Finding the pressure that gives AlNi2W (Heusler) a chosen Fermi velocity

Our task is to find the pressure at which AlNi2W (Heusler) has a Fermi velocity of 4.161 ×10⁵ m/s, within 0.010 ×10⁵ m/s. Calculations with PBEsol, run in Quantum ESPRESSO, will answer it. The choice is restricted to 0, 4, 8, 12 and 16 GPa, since these are the only settings at which a run can be made.

We begin at 0 GPa and obtain 3.923 ×10⁵ m/s.

An extreme setting was used first, and it produced a value below what we want. The search can only go one way from there. The next run, with 4 GPa, gives 3.988 ×10⁵ m/s.

Drawing a straight line through the last two results, we expect the target at roughly 14.6 GPa. We run at 16 GPa, the closest available setting, and obtain 4.165 ×10⁵ m/s.

This is within the tolerance, and the search ends here after three runs.

The table below lists all runs described above, in the order in which they were carried out.

| pressure (GPa) | mean Fermi velocity (×10⁵ m/s) |
|---|---|
| 0 | 3.923 |
| 4 | 3.988 |
| 16 | 4.165 |